Our task is to find, among 11 films with (100) faces, a crystal whose ionisation energy is 4.58 eV, within 0.20 eV. We use PBEsol in VASP 6.6.1 and calculate one candidate after another. Here is the mean nearest-neighbour distance for each candidate, as found in earlier calculations:

```
candidate         crystal structure    film  mean nearest-neighbour distance (Å)
ZrTiO4(100)                    C2/m  12.2 Å                                 1.90
LaCuSeO(100)                 P4/nmm   6.0 Å                                 2.32
RbO(100)                       Immm   6.2 Å                                 2.13
GaIn2As2N(100)                 Imm2   3.8 Å                                 2.13
TiO2(100)                      C2/m  11.6 Å                                 1.84
BaLa2Cl8(100)                  C2/m  12.6 Å                                 2.85
NbPO5(100)                   P4/nmm  16.1 Å                                 1.61
GaInO3(100)                    C2/m   6.4 Å                                 1.91
In2BSb3(100)                   Imm2   8.4 Å                                 2.45
SnPb3Te2Se2(100)               C2/m  14.4 Å                                 2.97
TiSiO4(100)                    Cmmm  15.6 Å                                 1.79
```

Earlier results tell us something useful about films with (100) faces: when the mean nearest-neighbour distance is larger, the ionisation energy is mostly lower. This guides which candidate we pick.

We start with TiSiO4(100). Its ionisation energy comes out as 7.52 eV. Since the result is too high, the next candidate should have a larger mean nearest-neighbour distance. We take In2BSb3(100) (2.45 Å) and get 4.50 eV. This is the one we were after, with the target of 4.58 eV met, and the search ends after two runs.